Which of 10 crystals of three elements had a maximum zone-centre phonon frequency without LO shift of 151 cm⁻¹, within 20 cm⁻¹? To find out, we calculated the maximum zone-centre phonon frequency without LO shift of one candidate at a time, using PBE in GPAW.

We began by looking up the mean nearest-neighbour distance of each candidate, which earlier calculations had already provided. These values are collected here.

| candidate | structure | mean nearest-neighbour distance (Å) |
|---|---|---|
| Li6BiP | P-6m2 | 2.57 |
| NbAlW2 | Heusler | 2.76 |
| InBP2 | P3m1 | 2.14 |
| AlGaBi2 | P-4m2 | 2.79 |
| LiSbSe2 | Cm | 2.65 |
| Al2CoRu | Heusler | 2.55 |
| Na4AsBr | I4/mmm | 3.07 |
| GaInBi2 | P4_2/nmc | 3.10 |
| B2PN | R3m | 1.69 |
| CaGa2Se4 | I-4 | 2.52 |

We used a trend seen in earlier results for crystals of three elements: those with a larger mean nearest-neighbour distance mostly had a lower maximum zone-centre phonon frequency without LO shift. This guided which candidate we picked.

Our first calculation was for AlGaBi2, which gave 275 cm⁻¹.

The result was above the target. We therefore picked Na4AsBr, with a larger mean nearest-neighbour distance of 3.07 Å, and got 195 cm⁻¹.

Since the value was too high, the next candidate needed a larger mean nearest-neighbour distance. We took GaInBi2 (3.10 Å), which gave 124 cm⁻¹.

This search did not find a crystal, and it is worth seeing why it stopped. The results so far, read through the search rule, placed the wanted mean nearest-neighbour distance between 3.07 Å and 3.10 Å, and no untried candidate lay in that range. The closest one was GaInBi2, with 124 cm⁻¹. In total the search took three runs.